Locating a wanted linear thermal expansion coefficient at 300 K among crystals of the Cu3Au type

Among 12 crystals of the Cu3Au type, one with a linear thermal expansion coefficient at 300 K of 17.85 ×10⁻⁶/K within 0.60 ×10⁻⁶/K is the goal. We compute the linear thermal expansion coefficient at 300 K candidate by candidate with PBEsol in VASP.

Previous calculations fix the shear modulus of every candidate. The table below gathers these results.

```json
[
  {"candidate": "AgIr3", "shear modulus (GPa)": 117.57},
  {"candidate": "Ni3Sn", "shear modulus (GPa)": 88.51},
  {"candidate": "LuPd3", "shear modulus (GPa)": 67.42},
  {"candidate": "CdAu3", "shear modulus (GPa)": 23.50},
  {"candidate": "TiAl3", "shear modulus (GPa)": 74.72},
  {"candidate": "NbRh3", "shear modulus (GPa)": 165.48},
  {"candidate": "InPt3", "shear modulus (GPa)": 76.36},
  {"candidate": "Pt3Ru", "shear modulus (GPa)": 121.57},
  {"candidate": "Ag3Au", "shear modulus (GPa)": 35.68},
  {"candidate": "LiCu3", "shear modulus (GPa)": 43.81},
  {"candidate": "NaPb3", "shear modulus (GPa)": 13.37},
  {"candidate": "LiGa3", "shear modulus (GPa)": 23.26}
]
```

For crystals of the Cu3Au type, earlier results link a higher shear modulus to a smaller linear thermal expansion coefficient at 300 K in most cases, and the search relies on this link. The search starts with NbRh3, whose linear thermal expansion coefficient at 300 K comes out at 7.33 ×10⁻⁶/K. Too low, so we pick a crystal with a lower shear modulus. The choice is Ni3Sn, at 88.51 GPa, which gives 11.77 ×10⁻⁶/K. The result falls short of the target. We turn to a crystal with a lower shear modulus, LiCu3 with 43.81 GPa, and obtain 17.50 ×10⁻⁶/K. The result for LiCu3, 17.50 ×10⁻⁶/K, meets the target, so the search stops after three runs.